### Screening crystals of space group P-3m1 by shear modulus

We now seek, among 11 crystals of space group P-3m1, a crystal with a shear modulus of 32.6 GPa, allowing 0.6 GPa. The shear modulus is obtained with PBE+D3(BJ) in the unnamed plane-wave code for one candidate after another. For each candidate, the volume per atom is already known from previous calculations, and the table below gathers them.

| candidate | volume per atom (Å³) |
|---|---|
| Hf2SnSe6 | 24.8 |
| ZnH2O2 | 8.2 |
| ZrSeS | 23.0 |
| Zr2Se3S | 23.6 |
| ZrHf4Ti3S16 | 20.4 |
| ZrPtSe2S2 | 21.0 |
| Zr3Hf4TiS16 | 21.3 |
| Ga2SeS | 23.0 |
| Bi3Te2S | 31.2 |
| Bi3Te2O | 27.7 |
| Bi3Te2Se | 32.1 |

In earlier results for crystals of space group P-3m1, the crystals whose volume per atom is larger mostly have a shear modulus that is lower. This trend guides the choice.

The first candidate is Zr3Hf4TiS16, whose shear modulus comes out as 28.8 GPa.

The result lies below the target. We therefore turn to a crystal with a smaller volume per atom, namely ZrHf4Ti3S16 (20.4 Å³), and obtain 30.4 GPa.

This is too low, so the next candidate should have a smaller volume per atom: ZnH2O2, with a volume per atom of 8.2 Å³. It gives 32.6 GPa.

The result meets the target of 32.6 GPa within the tolerance, and this crystal is the one sought.